For NbS2 (single layer) we are looking for the biaxial strain in its plane that gives a film height of 3.11 Å, with a tolerance of 0.01 Å. The calculations use PBEsol in GPAW. The list of possible settings is short: 0, +1.5, +3 and +6 %. Nothing outside that list can be run.

The first run is at +6 %, and it gives 2.99 Å. Starting at the edge of the available settings gave a value below what we want. Nothing lies past that edge, so the search can only continue inward, with +1.5 %. That run gives 3.08 Å. Putting a straight line through the last two results puts the target at roughly 0.0 %. The closest setting is 0 %, and there we get 3.11 Å. This is close enough to 3.11 Å, and we can stop after three runs.